# Searching crystals of space group P4mm that contain platinum for a wanted maximum zone-centre phonon frequency without LO shift

We have 13 crystals of space group P4mm that contain platinum. We want one with a maximum zone-centre phonon frequency without LO shift of 170.42 cm⁻¹, give or take 7.00 cm⁻¹. Each candidate is calculated separately with PET-MAD-S 1.6 in UPET. Earlier calculations already give the mean nearest-neighbour distance for each candidate. The table shows them.

```
candidate	mean nearest-neighbour distance (Å)
LaYPt4Ge4	2.647
PtRhMo2	2.693
LaYGa4Pt4	2.645
AlPt2Ir2As	2.393
Zn4PtTe4Se	2.626
PtRhIr2	2.699
TiTaZnPt	2.736
PtRhRu2	2.658
NbCuPtRu	2.636
Cu2Hg3Pt3	2.739
LaYPt4Pb4	2.805
Cu2PtRh	2.558
NbAlPtRu	2.623
```

Here is a rule of thumb for crystals of space group P4mm that contain platinum. When the mean nearest-neighbour distance is larger, the maximum zone-centre phonon frequency without LO shift is mostly lower. Earlier results support this, and we use it to choose.

First up is PtRhIr2, which gives 212.10 cm⁻¹.

Above target. We go to TiTaZnPt, with its larger mean nearest-neighbour distance of 2.736 Å, and get 255.74 cm⁻¹.

With TiTaZnPt, we got further from the target. The rule of thumb did not hold here. The mean nearest-neighbour distance clearly is not the whole story. To bring the result down, we pick a crystal with a larger mean nearest-neighbour distance, namely LaYPt4Pb4 (2.805 Å), and obtain 166.18 cm⁻¹.

This is close enough to 170.42 cm⁻¹. So this crystal is the one we wanted.